The question here is at which strain along [001] under uniaxial stress the density of Ni3Ag3Sn2 (Pmm2) reaches 9.485 g/cm³, within 0.005 g/cm³. Calculations with PBE in VASP are used to answer it. The available settings are limited to -1.6, -0.8, 0, +0.8 and +1.6 %, and no runs are possible between or beyond them.

At +1.6 %, the first calculation gives 9.390 g/cm³. With the result too low, the choice of the next setting follows from the fact that stretching a crystal usually lowers its density. Running +0.8 % gives 9.415 g/cm³. From the last two runs, a linear estimate places the target near -1.44 %. The run at -1.6 %, the nearest available setting, gives 9.484 g/cm³. This is within the tolerance, so the search ends here after three runs.